The question is at which strain along [001] under uniaxial stress the minimum direct gap of GaP (zinc blende) reaches 3.418 eV, within 0.010 eV. This is answered by calculations with PBE0@PBE in GPAW 26.7.0. All structures were relaxed with PBEsol before these calculations were carried out. Runs can only be performed at the following settings: 0, +1.2, +2.4 and +3.6 %.

The first run, at 0 %, gives 3.497 eV.

The first run was made at an extreme of the available settings, and its result was too high. Only settings on one side therefore remain, so +1.2 % was tried next. This gave 3.418 eV. With this, the tolerance is satisfied and the search was stopped.